Target: a mean nearest-neighbour distance of 2.240 Å for BaSrZr2O6 (P4/mmm), within 0.001 Å. Setting to vary: shear strain between [100] and [001]. Each value is calculated with rigid-ion Morse in LAMMPS. The setting is limited to a fixed set. It can take 0, +2.25, +4.5 and +6.75 %, and nothing in between.

Starting at 0 % gives 2.257 Å. The first run used the setting at one end of the range, and its value came out too high. Only settings on one side remain, so +2.25 % is next. It gives 2.253 Å. That moved toward the target but did not reach it. We continue to +4.5 %, which gives 2.246 Å. The linear estimate from the last two runs is about +6.4 %. We take +6.75 %, the closest available setting. The result is 2.240 Å. The tolerance is met, and no further run is needed.